Which of 13 crystals of two elements has a maximum zone-centre phonon frequency without LO shift of 194.81 cm⁻¹, within 7.00 cm⁻¹? To find out, the maximum zone-centre phonon frequency without LO shift is calculated with PET-OMat-S in UPET, one candidate at a time. Previous calculations supply the starting point here, namely the mean nearest-neighbour distance of each candidate:

| candidate | structure | mean nearest-neighbour distance (Å) |
|---|---|---|
| Ta3As5 | Pmmm | 2.737 |
| Nb2Ge | CdI2 type | 2.667 |
| MnPt3 | Cu3Au type | 2.774 |
| CaO | rock salt | 2.420 |
| Au7Mo | Fm-3m | 2.938 |
| NaN3 | R-3m | 1.525 |
| TiTa2 | P-3m1 | 2.824 |
| Fe3Si | Cu3Au type | 2.527 |
| CuO | zinc blende | 1.956 |
| RhSb3 | Im-3 | 2.642 |
| CoRh | NiAs type | 2.592 |
| MnFe2 | Cmmm | 2.438 |
| ThZn2 | P6/mmm | 2.829 |

For crystals of two elements, previous calculations show that those with a larger mean nearest-neighbour distance usually have a lower maximum zone-centre phonon frequency without LO shift, and the search makes use of this trend. For CaO, the first crystal tried, the result is 255.43 cm⁻¹. The value lies above the target. A larger mean nearest-neighbour distance is needed, and Fe3Si, with 2.527 Å, gives 340.22 cm⁻¹. With Fe3Si, the value went the wrong way, which shows that the mean nearest-neighbour distance is not the only thing that matters. Even so, the search carries on. Since the value is above the target, the search moves to a crystal with a larger mean nearest-neighbour distance, namely RhSb3 (2.642 Å), which gives 219.00 cm⁻¹. Following a straight line through the last two points leads to a mean nearest-neighbour distance of about 2.665 Å. The best match left is Nb2Ge, with 2.667 Å, and the calculation returns 268.03 cm⁻¹. Nb2Ge breaks the rule of thumb by moving away from the target, so more than the mean nearest-neighbour distance must be at work. The search continues nonetheless. Since the value is above the target, the search moves to a crystal with a larger mean nearest-neighbour distance, namely Ta3As5 (2.737 Å), which gives 209.17 cm⁻¹. Being too high, the result points towards a larger mean nearest-neighbour distance, so MnPt3 is tried next. Its mean nearest-neighbour distance is 2.774 Å, and it yields 196.45 cm⁻¹. That falls inside the tolerance, so this is the crystal the search set out to find.